Biaxial strain in the (001) plane as a means of setting the density of CuBSe2 (I-42d)

The aim is to find, by calculation with PET-MAD-S 1.6+D3(BJ) in UPET 0.3.1, the biaxial strain in the (001) plane for which the density of CuBSe2 (I-42d) equals 5.95 g/cm³ within 0.01 g/cm³. Calculations are available at -4.5, -3, -1.5 and 0 % and at no other settings.

The first run, at -1.5 %, gives 5.88 g/cm³.

With the current result too low, the next step follows from the fact that stretching a crystal usually lowers its density. That step is -3 %, and its value is 5.96 g/cm³.

With this result inside the tolerance, the search stops here, having taken two runs.

Between the calculated points, interpolation gives about -2.81 % as the setting for exactly 5.95 g/cm³.